Setting the density of BaSrRu2O6 (P4/mmm) by varying the biaxial strain in the (100) plane

At which biaxial strain in the (100) plane does the density of BaSrRu2O6 (P4/mmm) reach 7.15 g/cm³, within 0.01 g/cm³? Calculations with PBEsol in VASP answer this. Runs can only be done at -1.5, -1, -0.5 and 0 %. Nothing in between is available.

The search begins at 0 %, with a result of 7.03 g/cm³.

The value so far is too low. Since stretching a crystal usually lowers its density, the next run moves to −1 %, which gives 7.12 g/cm³.

Joining the last two results by a straight line gives about −1.33 % for the target. At −1.5 %, the nearest setting, the result is 7.15 g/cm³.

This lies within the tolerance, and the search ends.

Each run described in this section is given in the table, ordered by when it was made.

```
strain (%)  density (g/cm³)
0                      7.03
−1                     7.12
−1.5                   7.15
```